At which biaxial strain in the (0001) plane does the band gap of Al3GaO6 (R-3) reach 4.28 eV, give or take 0.03 eV? Calculations with PBE in VASP can answer that. Only -1, 0, +1 and +2 % are available as settings for the runs.

A first calculation at 0 % yields 4.48 eV. That is too high, and a single run does not show which way to go, so the next run is at +1 %. It gives 4.27 eV. That is close enough, and the search ends.